# Search over strain along [100] under uniaxial stress for a chosen uniaxial stress of Ni3Pd3Si2Ge (Pm)

This search looks for the strain along [100] under uniaxial stress at which the uniaxial stress of Ni3Pd3Si2Ge (Pm) hits 1.7 GPa to within 0.3 GPa, using PET-OMat-S as implemented in UPET 0.3.1. Calculations can be done at -3, -1.5, +1.5 and +3 %, and at no other setting.

The first run, at -3 %, gives -3.6 GPa. The current result is too low. It helps to recall that more stretching needs more tensile stress. Following that, we moved to -1.5 %, with a result of -1.8 GPa.

The linear estimate from the two latest results is about +1.4 %. At +1.5 %, the nearest available setting, the result is 1.1 GPa. The value moved toward the target but did not reach it, so we push on to +3 %. The result is 2.6 GPa. The search ends without a match. The target of 1.7 GPa lies between the results for +1.5 % and +3 %, which are neighbouring settings, but neither result is within the tolerance. The closer one is +1.5 %, with 1.1 GPa. A straight line between the two results reaches the target at about +2.1 %.